FeSe (Cmme): the biaxial strain in the (001) plane that gives a maximum atomic spin moment of 1.619 μB within 0.009 μB is sought. Each run uses LDA in CP2K. The available settings are -1.2, 0, +1.2 and +2.4 %, and no others can be run.

Starting at 0 %: 1.645 μB. Result too high, direction unknown. At +2.4 %: 1.826 μB. Wrong direction. Switching to −1.2 % gives 1.601 μB. No setting meets the target. −1.2 % and 0 % are neighbours, and 1.619 μB lies between their results, but neither result is within tolerance. The closest is −1.2 % at 1.601 μB. A straight line between the two results reaches 1.619 μB at about −0.7 %.